The task is to bring the formation energy of ZnHgSnS4 (I-4) to -0.3904 eV/atom, within 0.0030 eV/atom, by changing the share of S replaced by Se. Each run is a PET-OMAD-S calculation in UPET 0.3.1. The available settings are 0, 25, 50, 75 and 100 %. Runs at any other setting are not possible.

The first run, at 25 %, gives -0.4170 eV/atom. We are below the target. To find the direction, we also run at 75 %. This gives -0.3886 eV/atom. The value matches -0.3904 eV/atom within the tolerance, and no further run is needed.